Search for LiC (Immm): at what pressure is the density equal to 1.42 g/cm³, within 0.01 g/cm³? Each run is a PBEsol calculation in GPAW. Runs are available only at 0, 2, 4 and 8 GPa.

Starting at 8 GPa gives 1.57 g/cm³.

So far the value is too high. The search moves to 2 GPa because pressure raises the density. Result: 1.42 g/cm³. This meets the target of 1.42 g/cm³. No further runs.